The exercise asked which of 8 crystals that contain nitrogen had a maximum zone-centre phonon frequency without LO shift of 1009.2 cm⁻¹, within 20.0 cm⁻¹. The maximum zone-centre phonon frequency without LO shift was calculated with PBE+D3 in CP2K 2026.2, one candidate at a time.

The table below lists the volume per atom of each candidate, taken from earlier calculations.

| candidate | volume per atom (Å³) |
|---|---|
| InBPN (P3m1) | 14.0 |
| ZnGeN2 (R3m) | 11.9 |
| ZnGeN2 (P3m1) | 11.9 |
| Li7Au2N3 (R-3m) | 11.4 |
| ZnSiN2 (P3m1) | 10.6 |
| ZnSnN2 (P3m1) | 14.1 |
| Ga3As2N (I-4m2) | 18.9 |
| ZnSiN2 (R3m) | 10.6 |

For crystals that contain nitrogen, earlier results indicated that a larger volume per atom mostly went with a lower maximum zone-centre phonon frequency without LO shift. We used this to choose among the candidates. A first run was made for ZnSnN2, giving 579.8 cm⁻¹. The value lay below the target, so the search moved to a smaller volume per atom. For ZnSiN2 (P3m1), with 10.6 Å³, the calculation gave 1001.9 cm⁻¹. The result was within the tolerance of the target, which identified this crystal as the one sought.